Runs with PET-MAD-S 1.6 in UPET are used to locate the pressure at which the lattice parameter a of RuSi (CsCl type) equals 2.9029 Å, within 0.0020 Å. The calculations can be done at 0, 3, 6 and 12 GPa and at no other settings.

At 6 GPa the first run gives 2.8900 Å.

Value too low at this point. Because pressure usually shortens the lattice parameters, the correction points toward 3 GPa. Run at 3 GPa: 2.9017 Å. That meets the target 2.9029 Å within tolerance. Search stopped after two runs.